### Selection by maximum zone-centre phonon frequency without LO shift within crystals that contain tin

The task is to identify, among 10 crystals that contain tin, one with a maximum zone-centre phonon frequency without LO shift of 675.41 cm⁻¹ within 30.00 cm⁻¹. Calculations with SevenNet-0 in SevenNet 0.13.0 are carried out for one candidate at a time.

For each candidate, the mean nearest-neighbour distance has been determined in earlier calculations. These values are as follows.

\begin{tabular}{lrr}
\hline
candidate & structure & mean nearest-neighbour distance (Å) \\
\hline
NbFe6Sn6 & P6/mmm & 2.711 \\
Rb2Sn2O5 & P4/mmm & 2.246 \\
Co3Sn2Te2 & R-3m & 2.542 \\
BaTi2SnO7 & Imma & 2.039 \\
Cu2AuPd6Sn3 & Pmmm & 2.771 \\
La4InSi4Sn & P4/m & 2.823 \\
NiAg4PdSn2 & Pm & 2.830 \\
BaSnPbO4 & Cmc2\_1 & 2.199 \\
Ge3SnSe4 & Cmmm & 2.859 \\
HfSiGeSnO8 & Imm2 & 1.878 \\
\hline
\end{tabular}

The choice among the candidates draws on earlier results for crystals that contain tin, in which those with a larger mean nearest-neighbour distance mostly have a lower maximum zone-centre phonon frequency without LO shift. The search started from NiAg4PdSn2, for which the calculated maximum zone-centre phonon frequency without LO shift is 165.70 cm⁻¹. As the value is too low, the search moved to a smaller mean nearest-neighbour distance, taking BaSnPbO4 (2.199 Å). The outcome was 673.65 cm⁻¹. As this agrees with the target of 675.41 cm⁻¹, the crystal in question is the one sought, found after two runs.